For TiO2 (rutile), the biaxial strain in the (001) plane is sought at which the volume per atom comes to 10.724 Å³, with a tolerance of 0.030 Å³. Each run uses PBEsol as implemented in VASP. The available runs are restricted to the settings 0, +1.2, +2.4 and +3.6 %.

Starting at +1.2 %, the calculation returns 10.524 Å³.

The last value was too low. Because stretching a crystal usually gives it more volume, the search continued at +2.4 %, where the value is 10.704 Å³.

The result agrees with the target of 10.724 Å³ within the tolerance, so no further run is needed.